At which share of Se replaced by Te does the density of SrSe (rock salt) reach 4.80 g/cm³, within 0.02 g/cm³? PET-OMAD-S calculations in UPET 0.3.1 answer this. Only 0, 25, 50, 75 and 100 % are available as settings for the runs.

We begin with 0 %. The result is 4.65 g/cm³.

The first run uses the extreme setting and gives a value that is too low. Only settings on one side remain, so the search moves to 50 %, which gives 4.79 g/cm³.

With this run the target 4.80 g/cm³ is met within the tolerance. The search is complete after two runs.